Task: find the pressure at which the shortest interatomic distance of Ga2S3 (Cc) reaches 2.184 Å, within 0.002 Å. Each trial is a PBEsol calculation in the unnamed plane-wave code. You may choose from -2, -1, 0, 0.3, 0.7, 1.5, 3, 5, 7.5 and 10 GPa, and no other settings are possible.

Starting at 0.3 GPa, the result is 2.204 Å.

So far the result is too high, and it is known that pressure usually brings the atoms closer together. The search therefore continues with 5 GPa and obtains 2.185 Å.

At 5 GPa, with 2.185 Å, the target of 2.184 Å is met. The search took two runs.